Finding a wanted band gap among crystals that contain selenium

Here we go through 12 crystals that contain selenium, calculating the band gap of one at a time with r2SCAN in the unnamed plane-wave code, until one reaches 0.6 eV within 0.1 eV.

From earlier calculations, the candidates have the following formation energies.

```
candidate    structure  formation energy (eV/atom)
Nb2Se5            C2/m                      -0.549
AlCd2AuSe4       I-42m                      -0.667
Ag2H6SeSO10         P1                      -0.924
ZnCdSeS           Pmm2                      -0.834
SnSe         CsCl type                      -0.108
Ga2Cu2SeS3          C2                      -0.688
Y4Cu4SeS3O4       I4mm                      -2.245
Mg2Zn2HgSe5      I-4m2                      -0.961
GaAg2BSe3S          P1                      -0.376
CdSnSe2         P4/mmm                      -0.519
Cd3Se2S             Cc                      -0.781
Zn3Hg3Se2S4       P3m1                      -0.545
```

Earlier results for crystals that contain selenium show that those with a higher formation energy mostly have a smaller band gap. This guides the choice of candidates.

The search begins with SnSe. Its calculated band gap is 0.0 eV. The result is below the target. Next is CdSnSe2, with a lower formation energy of -0.519 eV/atom, which gives 0.0 eV. This is too low, so we go to a crystal with a lower formation energy: Ag2H6SeSO10, whose formation energy is -0.924 eV/atom. It gives 2.3 eV. From the last two results, a linear estimate suggests a formation energy of about -0.625 eV/atom. We take AlCd2AuSe4, the nearest remaining crystal at -0.667 eV/atom, and get 0.7 eV. This crystal meets the target of 0.6 eV, so the search stops after four runs.